The target was a density of 4.53 g/cm³ for MgZn2O3 (I-4m2), with a tolerance of 0.01 g/cm³, and the setting to find was the biaxial strain in the (001) plane. All runs used SevenNet-l3i5 in SevenNet 0.13.0. The set of settings open to calculation was -2.4, -1.2, 0, +1.2 and +2.4 %, and nothing else.

My first run was at 0 %. It gave 4.56 g/cm³. With the result too high, I used the fact that stretching a crystal usually lowers its density to pick the side of the next step. +2.4 % gave 4.51 g/cm³.

From a linear estimate based on the last two runs, the target lay at about +1.4 %. I used +1.2 %, the nearest setting available, and got 4.53 g/cm³. With that run inside the tolerance, the search was complete after three runs.